## Searching crystals of space group C2 that contain oxygen for a wanted band gap

Here we search 9 crystals of space group C2 that contain oxygen for one whose band gap comes to 6.23 eV within 0.05 eV. Calculations with LAK in VASP are run for one candidate at a time. The structures themselves come from an earlier relaxation with PBE, not from the method used for the properties. To guide the search, we can use the mean atomic mass of each candidate, which is already known and given in the table.

| candidate | mean atomic mass (u) |
|---|---|
| LuScSi2O7 | 35 |
| Ti3Ge3S2O2 | 46 |
| LaB3O6 | 27 |
| YScTa2O8 | 52 |
| TiGe2O6 | 32 |
| SiO2 | 20 |
| SiGeO4 | 27 |
| TiSiO4 | 23 |
| Lu2TaNbO8 | 63 |

Our choice was guided by earlier results for crystals of space group C2 that contain oxygen, which show that those with a higher mean atomic mass mostly have a smaller band gap.

We begin the search with SiGeO4 and obtain a band gap of 5.22 eV. That lies below the target, so we move to SiO2, which has a lower mean atomic mass of 20 u. The calculation gives 6.21 eV. With this result the crystal meets the requirement, and the search stops.